Finding the biaxial strain in its plane that gives PbSeO3 (single layer) a target band gap

For PbSeO3 (single layer) we ask which biaxial strain in its plane gives a band gap of 3.589 eV within 0.010 eV. The answer comes from a series of PBEsol calculations carried out in Quantum ESPRESSO. We can only run the calculation at the following settings: -1.5, 0, +1.5 and +3 %.

The first run, at 0 %, gives 3.736 eV. Since the result is too high and one run gives no direction, we add a run at +3 %. It gives 3.589 eV. With this, we are within the tolerance of the target, and no further runs are needed.